We seek the strain along [110] under uniaxial stress at which HfO2 (P4_2/nmc) has a transverse strain of -0.161 %, to within 0.030 %, and we use PET-OMat-S in UPET to find it. The setting must come from the list -1.6, -0.8, +0.8 and +1.6 %, as these are the only values at which a run is possible.

At -1.6 %, the starting point, the calculation yields 0.357 %.

The value so far is too high. Since a crystal that is stretched in one direction usually shrinks across it, the next run moves to -0.8 %, which gives 0.172 %.

Drawing a straight line through the last two results, we expect the target at about +0.64 %. The nearest setting we can use is +0.8 %, which yields -0.151 %.

With this value inside the tolerance, the search stops. It takes three runs in all.